**Search over strain along [0001] under uniaxial stress for a target volume per atom of CrCuTeSe (P3m1)**

For CrCuTeSe (P3m1), the strain along [0001] under uniaxial stress is sought at which the volume per atom equals 18.718 Å³ to within 0.007 Å³. The runs were made in Quantum ESPRESSO with PBEsol. For this question, results can be obtained at -1.6, -0.8, 0, +0.8 and +1.6 % only.

A first run was made at 0 %, giving 18.692 Å³.

With the value so far being too low, the search is moved towards +0.8 %, because stretching a crystal usually gives it more volume. This run gives 18.720 Å³.

This agrees with the target of 18.718 Å³ within the tolerance. The search is therefore completed, after two runs.

From interpolation between the runs, exactly 18.718 Å³ is estimated to occur at about +0.743 %.